**Adjustment of biaxial strain in the (001) plane to reach a prescribed density for TaNbAsP (Imm2)**

The biaxial strain in the (001) plane at which the density of TaNbAsP (Imm2) reaches 9.652 g/cm³ within 0.010 g/cm³ is sought. It is determined by MACE-MPA-0 calculations with MACE. The settings available for runs are limited to -1.5, -0.75, 0, +0.75 and +1.5 %.

Starting at 0 %, the result is 9.547 g/cm³. It is known that stretching a crystal usually lowers its density. With the current value too low, −1.5 % was therefore chosen next, and 9.687 g/cm³ was obtained.

The results at −1.5 % and 0 % bracket the target. The next run, at −0.75 %, gives 9.619 g/cm³. The target of 9.652 g/cm³ is bracketed by the adjacent settings −1.5 % and −0.75 %, neither of which is close enough. The best available result is therefore 9.619 g/cm³, from −0.75 %. A straight line between the two results reaches 9.652 g/cm³ at approximately −1.11 %.